# GeC (rock salt): finding the biaxial strain in the (001) plane that gives a chosen density

The task is to find the biaxial strain in the (001) plane that gives GeC (rock salt) a density of 6.85 g/cm³, to within 0.03 g/cm³. The density is calculated with GFN1-xTB in tblite. The settings open to calculation are -3, -1.5, 0, +1.5 and +3 %.

At +1.5 %, the calculation yields 6.49 g/cm³. The current value is too low. Since stretching a crystal usually lowers its density, the setting should move accordingly. The next run uses −1.5 %. Its value is 6.74 g/cm³. A straight line through the last two runs reaches the target at about −2.8 %. The nearest available setting is −3 %, and it gives 6.86 g/cm³. This value is close enough to the target of 6.85 g/cm³. No further run is needed.

The runs discussed so far are summarised in the table below, in the sequence in which they were performed.

```
strain (%)	density (g/cm³)
1.5	6.49
-1.5	6.74
-3	6.86
```